**Finding the share of Zn replaced by Cd that gives ZnS (zinc blende) a chosen density**

Runs with PBE in VASP 6.6.1 are used to find the share of Zn replaced by Cd that brings the density of ZnS (zinc blende) to 4.00 g/cm³, within 0.03 g/cm³. The choice is limited to 0, 25, 50, 75 and 100 %, since runs are possible only there.

The first run, at 75 %, gives 4.50 g/cm³. This is too high, and one run does not show which way to go, so a second run follows at 100 %. It gives 4.60 g/cm³. The step moved away from the target. Going to the other side, at 50 %, gives 4.37 g/cm³. The target is still further on, so 0 % comes next. It gives 4.01 g/cm³. This meets the target of 4.00 g/cm³ within the tolerance after four runs.

The table below lists all runs in the order in which they were made.

```
share replaced (%),density (g/cm³)
75,4.50
100,4.60
50,4.37
0,4.01
```